Among 12 crystals that contain nickel, one with a density of 8.82 g/cm³ is sought. The tolerance is 0.20 g/cm³. Calculations use PBEsol in VASP and cover one candidate per run.

The table lists the known mean atomic mass of each candidate.

| candidate | structure | mean atomic mass (u) |
|---|---|---|
| Co3NiGe4 | R3 | 66 |
| Al2NiCu | P3m1 | 44 |
| Ni2RuSi6 | Immm | 43 |
| FeNi | P4/nmm | 57 |
| Ni2AgRh | P3m1 | 82 |
| MnFe5Ni6 | P4/mmm | 57 |
| NiIr5Si3Ge3 | Imm2 | 110 |
| Ni2Cu3AgSn2 | Pm | 82 |
| Ni5Si3Ge2 | P2/m | 52 |
| CaCoNiSi2 | I-4m2 | 43 |
| La2GaInNi8 | P-6m2 | 78 |
| GaNi2Cu | Heusler | 63 |

Earlier results cover crystals that contain nickel. Within this group, the density is mostly higher when the mean atomic mass is higher. This trend guides the next choice.

GaNi2Cu is calculated first. It gives 9.24 g/cm³.

The value lies above the target. So the next candidate should have a lower mean atomic mass. FeNi is chosen, at 57 u. Its result is 8.87 g/cm³.

This crystal matches the target of 8.82 g/cm³. The search is complete after two runs.